Screening crystals of space group I-4m2 by transverse speed of sound

We look for a crystal among 11 crystals of space group I-4m2 whose transverse speed of sound is 2.323 km/s, within 0.080 km/s. The transverse speed of sound is calculated with SevenNet-0+D3(BJ), using SevenNet 0.13.0, for one candidate after the other. The table below lists the mean atomic mass of each candidate, which is already known.

```
candidate   mean atomic mass (u)
ScTaSi2O8                     34
HfSi2SnO8                     40
ScTaGe2O8                     42
Sc2AsPO8                      27
Al3As2P                       44
Hf2SiSnO8                     53
ZrHfGe2O8                     45
ScTaSiGeO8                    38
In3As2P                       88
Be4CdSe5                      54
CdHg4S5                      108
```

Earlier results for crystals of space group I-4m2 show that those with a higher mean atomic mass mostly have a lower transverse speed of sound. We use this to guide the choice of the next candidate.

For ZrHfGe2O8, the first candidate, the calculated transverse speed of sound is 3.576 km/s. That is too high. Moving to a higher mean atomic mass, we take In3As2P, whose mean atomic mass is 88 u. Its result is 2.022 km/s. Too low. The next choice is Be4CdSe5, with a lower mean atomic mass of 54 u, and it yields 2.313 km/s. This crystal is the one we were looking for, so the search ends after three runs.